**Which share of Pt replaced by Ni gives Pt (fcc) the right net spin moment per atom**

At which share of Pt replaced by Ni does Pt (fcc) reach a net spin moment per atom of 0.619 μB, within 0.007 μB? We answer that by running PBE calculations in FLEUR MaX-R8.1. Before any of this, the crystal structures were relaxed using PBEsol. Keep in mind that the choices are 25, 50, 75 and 100 %. We can't do a run at any other setting.

At 75 %, the result is 0.606 μB.
That's too low, and from one run we can't tell which way to go, so we try 50 %. It gives 0.529 μB.
That moved us away from the target. Next is 100 %, on the other side, giving 0.639 μB.
So the search ends without a match. The settings 75 % and 100 % sit next to each other and bracket 0.619 μB, yet both miss the tolerance. The best we have is 75 % with 0.606 μB, and interpolating linearly puts the target at roughly 85 %.